This section finds the biaxial strain in the (0001) plane at which W3MoS8 (P-6m2) has a minimum direct gap of 1.87 eV, within 0.02 eV. The runs use PBE in ABINIT. The crystal structures had been relaxed with PBE+D3(BJ) before these calculations. The available runs are limited to -4.5, -3, -1.5 and 0 %.

At 0 %, the first run gives 1.50 eV.

The opening run used the extreme setting at one end. Its result was too low. So the search moves inward to -1.5 %. This gives 1.68 eV.

A straight line through the last two runs reaches the target at about -3.1 %. The nearest setting available is -3 %. It gives 1.88 eV.

With this, the target is reached. Three runs were needed in total.